**Setting the mean nearest-neighbour distance of AlIn3Sb2As2 (C2) through the choice of biaxial strain in the (100) plane**

The task is to find the biaxial strain in the (100) plane that puts the mean nearest-neighbour distance of AlIn3Sb2As2 (C2) at 2.6062 Å, with a tolerance of 0.0010 Å. We calculate with r2SCAN, using VASP. The available settings are -1.6, -0.8, 0, +0.8 and +1.6 %. There are no runs at any other setting.

The first calculation, at 0 %, yields 2.5959 Å. The value so far is too low. Since stretching a crystal usually moves its atoms apart, the next setting to try is +1.6 %, on the side that this points to. It gives 2.6088 Å. The results at 0 % and +1.6 % bracket the target. We try +0.8 %, which lies between them: 2.6024 Å. The results for +0.8 % and +1.6 %, two neighbouring settings, lie on either side of 2.6062 Å. Neither is within the tolerance. Closest is +1.6 %, at 2.6088 Å. Joining the two results with a straight line, the target is reached at about +1.27 %.